# Which of the crystals that contain silicon meets a set elastic constant C13

The goal is an elastic constant C13 of 61 GPa, within 3 GPa, among 12 crystals that contain silicon. Each candidate is calculated in turn, using PBE+D3(BJ) in VASP. Below, each candidate is listed with its volume per atom from earlier calculations.

| candidate | structure | volume per atom (Å³) |
|---|---|---|
| CdSiN2 | R3m | 12.2 |
| Mg2SiSe6S | R3 | 23.1 |
| SiPbCl6 | P312 | 29.6 |
| ZrSiTe | P4/nmm | 20.7 |
| SiSeS | P3m1 | 19.3 |
| V2MoSiO10 | P-4 | 12.5 |
| Si2CO2 | I-4m2 | 10.7 |
| HfSiO | P4/nmm | 12.8 |
| ZnSiN2 | P3m1 | 10.5 |
| SiS2 | I-42d | 21.2 |
| MgSiN2 | R3m | 10.8 |
| SiGeS4 | P-4m2 | 21.2 |

Guiding the search is a trend seen earlier in crystals that contain silicon, whose members with a larger volume per atom mostly show a lower elastic constant C13.

Starting from V2MoSiO10, the calculated elastic constant C13 is 17 GPa. With the result too low, we turn to ZnSiN2, which has a smaller volume per atom (10.5 Å³). Result: 88 GPa. A linear estimate based on the last two results gives a volume per atom of about 11.3 Å³. Of the remaining crystals, MgSiN2 is closest at 10.8 Å³, and its result is 62 GPa. Here the search ends, since this is the crystal that was looked for.